In this example we search for a value of the biaxial strain in the (001) plane. At that value, the density of HfTi3Si4 (P2_1/m) should be 5.546 g/cm³, give or take 0.020 g/cm³. We use PBE in GPAW 26.7.0 for every run. Keep in mind that only a few settings are available. They are -1.5, 0, +1.5 and +3 %.

We begin at 0 %. The first run gives 5.791 g/cm³. The current value is too high. Here the physics helps, since stretching a crystal usually lowers its density. The next setting is therefore +3 %. It gives 5.547 g/cm³. We have hit the target within the tolerance. The search is over.